Problem: which of 12 crystals that contain gallium has an effective electron mass of 0.095 mₑ within 0.020 mₑ? The effective electron mass is calculated one candidate at a time with PBE in the unnamed plane-wave code. For each candidate, the band gap is available from earlier calculations. The values are these:

| candidate | structure | band gap (eV) |
|---|---|---|
| LaY2GaO6 | P3m1 | 1.9 |
| Al3Ga2InN6 | P3m1 | 1.3 |
| Y2Ga9InN12 | P1 | 1.3 |
| Ga4P3N | P-4m2 | 0.5 |
| ScGaCu2O4 | P-3m1 | 0.9 |
| AlGa4InN6 | Cm | 1.5 |
| LuSc3Al2Ga2O12 | R3 | 4.3 |
| AlGaIn2O6 | P-6m2 | 1.6 |
| YAlGaN3 | Cm | 2.4 |
| ScAlGa2O6 | R3 | 3.7 |
| YScGa2N4 | Cm | 1.3 |
| Al2GaBN4 | Pm | 3.2 |

For crystals that contain gallium, earlier results indicate that the effective electron mass is mostly larger where the band gap is larger. The search uses this as a guide.

1. Starting with Al2GaBN4, the calculated effective electron mass is 0.315 mₑ.
2. Since the value lies above the target, LaY2GaO6 is chosen for its smaller band gap of 1.9 eV. It yields 0.649 mₑ.
3. For LaY2GaO6 the value departs from the target against the expected trend. Factors other than the band gap evidently contribute, and the search proceeds. Since the value lies above the target, Ga4P3N is chosen for its smaller band gap of 0.5 eV. It yields 0.082 mₑ.

With this result the crystal matches the target of 0.095 mₑ within the tolerance, and the search stops.